We want to find the biaxial strain in the (0001) plane that brings the minimum direct gap of Ca2MgZn3O6 (R3) to 3.41 eV, within 0.01 eV. The minimum direct gap is calculated with HSE06@PBE, using GPAW. Before these calculations, the structures were relaxed with PBE. Runs are possible at -3, -2, -1 and 0 % and at no other setting.

We start at 0 %, which gives 3.34 eV. The starting setting sat at the edge of what is available, and the value it produced is too low. That leaves only settings on one side. Running -1 % next gives 3.38 eV. A linear estimate from the last two runs puts the target at about -1.8 %. We run the nearest available setting, -2 %, and get 3.41 eV. This meets the tolerance, and no further runs are needed.